Using PBE in VASP, we look for the biaxial strain in the (100) plane that brings the minimum direct gap of Al4GaSb5 (Cm) to 0.496 eV, with a tolerance of 0.030 eV. The available settings are limited to -2.4, -1.2, 0, +1.2 and +2.4 %.

The first calculation is done at +1.2 %. It comes out at 0.686 eV. That is too high, and a single run doesn't tell us which way to go, so a second run is made at -1.2 %. It gives 0.950 eV. Drawing a straight line through the last two results, we expect the target near +2.9 %. We take the closest available setting, +2.4 %, and get 0.487 eV. The result falls within the tolerance, so the search is finished after three runs.